Screening films with (110) faces that contain carbon for a given work function

Question: which of 10 films with (110) faces that contain carbon has a work function of 4.656 eV, within 0.040 eV? The work function is calculated with PBEsol in GPAW, one candidate at a time.

From earlier calculations, the candidates have the following values of mean nearest-neighbour distance.

```
candidate	crystal structure	film	mean nearest-neighbour distance (Å)
W6C5(110)	C2/m	8.7 Å	2.022
TiNbC2(110)	P4/mmm	8.8 Å	2.119
Ti2Ta5Nb3C10(110)	–	11 Å, Ti at the surface	2.161
HfTaC2(110)	P4/mmm	6.8 Å	2.207
TiTaC2(110)	P4/mmm	6.6 Å	2.134
NbC(110)	rock salt	12.6 Å	2.167
Hf2Ta5Nb3C10(110)	–	11 Å, Hf at the surface	2.184
ZrVC2(110)	P4/mmm	8.9 Å	2.110
Si3C(110)	Imm2	6.5 Å	1.862
ZrTa2C3(110)	–	9 Å, Zr at the surface	2.184
```

For films with (110) faces that contain carbon, earlier results indicate that the work function is mostly smaller where the mean nearest-neighbour distance is larger. The search uses this to decide which candidate to try.

1. The first candidate is ZrTa2C3(110). Its work function is 2.987 eV.
2. Below the target. A smaller mean nearest-neighbour distance is needed, so W6C5(110) comes next, with 2.022 Å. Its result is 4.448 eV.
3. The result is below the target. Si3C(110) has a smaller mean nearest-neighbour distance (1.862 Å) and is tried next. It gives 4.653 eV.

This is the crystal searched for. The search ends.